Cd5Se2S3 (R3m): density against biaxial strain in the (0001) plane

Which biaxial strain in the (0001) plane gives Cd5Se2S3 (R3m) a density of 4.97 g/cm³, to within 0.01 g/cm³? Calculations with PET-MAD-S 1.6 in UPET are used to find out. Consider only 0, +1, +2 and +3 %, since runs at any other setting are not possible here.

The first run, at 0 %, gives 5.08 g/cm³. The value so far is too high. Since stretching a crystal usually lowers its density, the next setting is +2 %. It gives 4.97 g/cm³. This meets the target of 4.97 g/cm³ within the tolerance. The search ends after two runs.